Setting the mean nearest-neighbour distance of Mn3SnC (Pm-3m) by adjusting the biaxial strain in the (001) plane

Question: at which biaxial strain in the (001) plane does the mean nearest-neighbour distance of Mn3SnC (Pm-3m) reach 2.113 Å, within 0.002 Å? Calculations with PET-OMat-S in UPET answer it. Calculations can be done at -2, -1, 0, +1 and +2 % and at no other settings.

A first run at 0 % yields 2.108 Å.

The current result is too low. This points to +2 %, because stretching a crystal usually moves its atoms apart, and the run at +2 % gives 2.121 Å.

The linear estimate from the last two runs is about +0.8 %, so the next run is at +1 %, the nearest setting: 2.114 Å.

This meets the target of 2.113 Å within tolerance, and no further runs are needed.

The runs described above are listed below in the order they were made.

```
strain (%)	mean nearest-neighbour distance (Å)
0	2.108
2	2.121
1	2.114
```